Selecting from films with (11-20) faces by electron affinity

The question was which of 11 films with (11-20) faces had an electron affinity of 4.52 eV, within 0.10 eV. The electron affinity was calculated for one candidate at a time with PBEsol in SIESTA 5.4.2. The crystal structures had been relaxed with r2SCAN before these calculations were made. Before the search, the band gap of every candidate was available from earlier work, and these values were tabulated as follows.

| candidate | crystal structure | film | band gap (eV) |
|---|---|---|---|
| BaMgC2O6(11-20) | R-3m | 5.0 Å | 4.1 |
| Si2Ge3Sn(11-20) | P3m1 | 6.1 Å, H-capped | 1.5 |
| LaLuO3(11-20) | P3m1 | 3.7 Å | 3.3 |
| CdHgTeS(11-20) | R3m | 6.7 Å | 1.4 |
| Si3C(11-20) | P3m1 | 6.7 Å | 0.2 |
| InAlN2(11-20) | R3m | 9.9 Å | 0.9 |
| Ga2In3Sb2As3(11-20) | R3m | 6.5 Å | 0.4 |
| Zn4HgTe5(11-20) | R3m | 4.4 Å | 2.3 |
| Sn3TeSeS(11-20) | P3m1 | 6.4 Å | 0.6 |
| Ga4BSb2As3(11-20) | R3m | 4.0 Å | 1.4 |
| KAsF6(11-20) | R-3 | 11.1 Å | 5.3 |

For films with (11-20) faces, a larger band gap had mostly coincided with a smaller electron affinity in earlier results, so candidates were selected with this in mind.

1. Starting with InAlN2(11-20), the electron affinity was found to be 4.15 eV.
2. Since the result was too low, the next candidate was chosen with a smaller band gap. This was Ga2In3Sb2As3(11-20) (0.4 eV), which gave 4.45 eV.

It was thus the crystal the search had aimed at, and no further candidates were examined.